## Matching a set band gap within crystals that contain oxygen

Target: a band gap of 2.460 eV, give or take 0.200 eV. Candidates: 15 crystals that contain oxygen. Method: r2SCAN+D3(BJ) in VASP 6.6.1, one crystal per run. All structures were first relaxed with PBEsol. The calculations here then started from them.

The mean atomic mass is known for all candidates. Here it is:

| candidate | structure | mean atomic mass (u) |
|---|---|---|
| SiO2 | P6_222 | 20.03 |
| Ge2CO6 | C222 | 28.14 |
| Bi2SCl2O | P-4m2 | 89.49 |
| SiGeO4 | I4_1md | 27.45 |
| SrCaSn2O6 | Fm-3m | 46.11 |
| Li4Cd2SiGeO8 | Pm | 30.08 |
| SnSiO4 | Cmmm | 35.13 |
| CdO | wurtzite | 64.20 |
| Al2Ga2GeO8 | C2/m | 30.31 |
| K2Na2I2O | I4/mmm | 56.28 |
| Ag3O4 | P2_1/c | 55.37 |
| In2SiGeO7 | Cm | 40.21 |
| SrCaSn2O6 | P4/mmm | 46.11 |
| Si2GeO6 | C2 | 24.98 |
| CuHgO2 | P3m1 | 74.03 |

In earlier results for crystals that contain oxygen, mean atomic mass and band gap mostly move in opposite directions: a higher mean atomic mass, a smaller band gap. That tells us where to look. We start with SiGeO4, which gives 3.804 eV. The result is above the target, so we move to a higher mean atomic mass. SrCaSn2O6 (Fm-3m) has 46.11 u and gives 2.421 eV. This crystal meets the condition, and the search ends here.